The question is which of 11 films with (11-20) faces has an electron affinity of 3.615 eV, within 0.030 eV. I calculate the electron affinity with PBEsol in GPAW, one candidate at a time.

From earlier calculations I already have the band gap of every candidate. They are listed here.

| candidate | crystal structure | film | band gap (eV) |
|---|---|---|---|
| ZnCdSeS(11-20) | R3m | 4.1 Å | 2.23 |
| Ga3SbAs2(11-20) | P3m1 | 4.1 Å | 1.30 |
| Cd2PCl(11-20) | – | 9 Å, P at the surface | 0.89 |
| HgCdTe2(11-20) | P3m1 | 11.5 Å | 0.99 |
| BaMgC2O6(11-20) | R-3m | 7.5 Å | 3.82 |
| MgSnPbSe3(11-20) | P3m1 | 6.2 Å | 0.29 |
| ZnSiBiAs(11-20) | R3m | 8.3 Å | 0.21 |
| CdTe(11-20) | wurtzite | 6.9 Å | 1.86 |
| ScInPN(11-20) | R3m | 5.6 Å | 0.97 |
| GaIn2As3(11-20) | P3m1 | 4.2 Å | 1.52 |
| GaInSb2(11-20) | P3m1 | 4.4 Å | 1.27 |

Earlier results for films with (11-20) faces show that those with a larger band gap mostly have a smaller electron affinity. This relation guides the choice among the candidates.

I began with BaMgC2O6(11-20). Its electron affinity comes out as 2.644 eV.

Since the result is below the target, I picked a crystal with a smaller band gap: CdTe(11-20), at 1.86 eV. It gives 3.620 eV.

The result meets the target value 3.615 eV, so this is the crystal I was looking for.